Screening crystals that contain tantalum for a target mean nearest-neighbour distance

The aim was to identify, among 13 crystals that contain tantalum, a crystal whose mean nearest-neighbour distance is 2.203 Å to within 0.030 Å, with each candidate calculated in turn by MACE-MPA-0 in MACE.

The table below gives the known mean atomic mass for all candidates.

```
candidate	structure	mean atomic mass (u)
Ta2NiO6	P4_2/mnm	57.40
Mg2ScTa	Pmm2	68.63
TaMoCN	Pmm2	75.73
Ta3AlC4	C2/m	77.23
TaB2	I4_1/amd	67.52
Ta2N	P-31m	125.30
TiTaGe4	F222	86.56
Ta8Pd	I4/mmm	172.67
TaWSi4	Cmmm	79.52
Ta3AsP2	Cm	113.29
Hf2TiTaO8	Pm	59.48
Ta2Mo3	Fmmm	129.95
Li4TaNbVBiO12	R3	37.68
```

For crystals that contain tantalum, earlier results indicate that the mean nearest-neighbour distance is mostly larger where the mean atomic mass is higher. We use this to guide the choice.

Calculated first, Li4TaNbVBiO12 has a mean nearest-neighbour distance of 1.942 Å. Being too low, this led us to a candidate with a higher mean atomic mass, namely TaB2 (67.52 u), for which the calculation gives 1.997 Å. The value lies below the target, and the next candidate, TiTaGe4, has a higher mean atomic mass of 86.56 u. It yields 2.661 Å. A linear estimate from the last two results places the target near a mean atomic mass of 73.43 u. The closest remaining candidate is TaMoCN, with 75.73 u. It gives 2.196 Å. The search therefore ends with this crystal, which is the one that was sought.